Finding a crystal with a chosen ionisation energy among films with (11-20) faces

The target is an ionisation energy of 6.3 eV, within 0.1 eV, among 8 films with (11-20) faces. Calculations with HSE06@PBE in GPAW 26.7.0 were done for one candidate at a time. The crystal structures had already been relaxed with LDA before these calculations were done. Earlier calculations give the band gap for every candidate, as shown in the following table.

| candidate | crystal structure | film | band gap (eV) |
|---|---|---|---|
| CaZrO3(11-20) | P3m1 | 3.5 Å | 5.20 |
| YAlO3(11-20) | P3m1 | 9.9 Å | 4.39 |
| SrHfN2(11-20) | R-3m | 8.2 Å | 1.48 |
| Mg2SeS(11-20) | R3m | 6.1 Å | 3.80 |
| SnPbTe2(11-20) | R-3m | 8.9 Å | 0.92 |
| MgZn3O4(11-20) | P3m1 | 6.4 Å | 3.62 |
| CsICl2(11-20) | R-3m | 9.0 Å | 3.18 |
| GaBP2(11-20) | R3m | 3.5 Å | 2.31 |

The choice of candidates was guided by earlier results for films with (11-20) faces, in which a larger band gap is mostly accompanied by a higher ionisation energy.

I began with GaBP2(11-20), which gives 6.1 eV.

The value is below the target, so the next candidate has a larger band gap. This is MgZn3O4(11-20) (3.62 eV), which gives 7.3 eV.

As this is too high, a crystal with a smaller band gap was needed, and CsICl2(11-20), at 3.18 eV, gives 6.4 eV.

This is close enough to 6.3 eV to meet the tolerance, so this crystal is the one that was wanted.